Which biaxial strain in the (001) plane brings the strain normal to the plane of ZrHfNb2O8 (P-4m2) to -0.439 %, give or take 0.100 %? Runs with PBE in VASP settle it. The available runs cover -2, -1, +1 and +2 % and nothing in between.

We start at -2 % and obtain 1.149 %. The value so far is too high. Since a crystal that is stretched in a plane usually gets thinner across it, the next setting to try is -1 %, which gives 0.546 %. A straight line through the last two runs reaches the target at about +0.6 %. The nearest available setting is +1 %, which gives -0.472 %. This lies close enough to the target to end the search.